Here is our question. At which strain along [1-100] under uniaxial stress does the mean nearest-neighbour distance of Al2TeC (R3m) reach 2.1225 Å, within 0.0004 Å? We answer it with SevenNet-l3i5 calculations in SevenNet 0.13.0. Keep in mind that only a few settings are available. They are -3, -2, -1 and 0 %.

Let us start with -3 %. The result is 2.1198 Å.

The current value is too low. Here the physics helps, since stretching a crystal usually moves its atoms apart. The next setting is therefore -2 %. It gives 2.1226 Å. This result is within the tolerance. No more runs are needed.